The aim was to find the share of Hg replaced by Pb for which the lattice parameter a of HgS (zinc blende) equals 5.9748 Å within 0.0040 Å. All runs used r2SCAN+rVV10 in the unnamed code. Calculations are available only at the following settings: 0, 3.7, 6.25 and 12.5 %.

At 6.25 %, the calculation gives 5.9312 Å. This is too low, and since the direction of change is not yet known, a second run was made at 3.7 %. It gives 5.9184 Å. From a linear estimate based on the last two runs, the target should be reached near 14.9 %. The run at 12.5 %, the nearest available setting, gives 5.9738 Å. The search concludes at 12.5 %, whose value of 5.9738 Å meets the target.